We want to find the strain along [11-20] under uniaxial stress at which AlN (wurtzite) has a mean nearest-neighbour distance of 1.887 Å, give or take 0.001 Å. To find it, we run rev-vdW-DF2 calculations in CP2K 2026.2. The available settings are limited to -2.25, -1.5, -0.75 and 0 %.

At 0 %, the first calculation yields 1.899 Å.

Our current value is too high, and stretching a crystal usually moves its atoms apart. The search therefore moves to −1.5 %, which gives 1.890 Å.

The last two runs, joined by a straight line, put the target at roughly −2.00 %. At −2.25 %, the closest setting to that, the result is 1.886 Å.

The result is close enough to the target, so we are done after three runs.